Using the unnamed code and PBE, we search for the share of P replaced by Sb at which B2PN (P3m1) reaches a density of 4.3 g/cm³ within 0.1 g/cm³. Calculations are available only at the following settings: 0, 33.3, 66.7 and 100 %.

The first run, at 0 %, gives 3.1 g/cm³.

Since the opening run sat at an end of the available settings and fell short of the target, the search can move in one direction only. The next candidate is 66.7 %, which yields 4.8 g/cm³.

Fitting a straight line to the last two results puts the target at roughly 47 %. Running at 33.3 %, the nearest setting, gives 4.1 g/cm³.

The settings 33.3 % and 66.7 % are neighbours, and the target of 4.3 g/cm³ lies between their results, yet neither result is close enough. The nearer one is 33.3 %, with 4.1 g/cm³. A straight line between the two results reaches the target at about 43 %.